Calculations with PET-OMAD-S, run in UPET 0.3.1, are used here to find which of 8 crystals of space group Amm2 has a minimum optical phonon frequency of 134.36 cm⁻¹, within a tolerance of 4.00 cm⁻¹, testing one candidate at a time.

Previous calculations have established the bulk modulus of every candidate. These values are collected in the following table.

| candidate | bulk modulus (GPa) |
|---|---|
| Ta2Nb3P5 | 184 |
| CaHfPt2 | 110 |
| V6BC3 | 292 |
| TiNbAl4 | 109 |
| Hf2Ru3MoSi3 | 214 |
| IrMoO5 | 199 |
| La2Al4Cu3Ag3 | 91 |
| La2CdPb | 45 |

In earlier results for crystals of space group Amm2, the bulk modulus and the minimum optical phonon frequency have mostly risen together, so that a higher bulk modulus meant a higher minimum optical phonon frequency. The search follows this trend.

First in line is CaHfPt2, with a result of 78.62 cm⁻¹. The result is below the target. Turning to a crystal with a higher bulk modulus, we pick IrMoO5 (199 GPa) and get 86.65 cm⁻¹. The last result lies below the target, which calls for a higher bulk modulus. The candidate V6BC3, at 292 GPa, yields 237.25 cm⁻¹. Joining the last two results with a straight line points to a bulk modulus near 228 GPa. The closest remaining candidate is Hf2Ru3MoSi3, at 214 GPa, which yields 97.71 cm⁻¹. So the search ends without finding the crystal it was looking for. Taken together, the earlier results and the search rule narrow the bulk modulus down to between 214 GPa and 292 GPa, a window that none of the remaining candidates enters. The nearest approach to the target of 134.36 cm⁻¹ was made by Hf2Ru3MoSi3, with 97.71 cm⁻¹.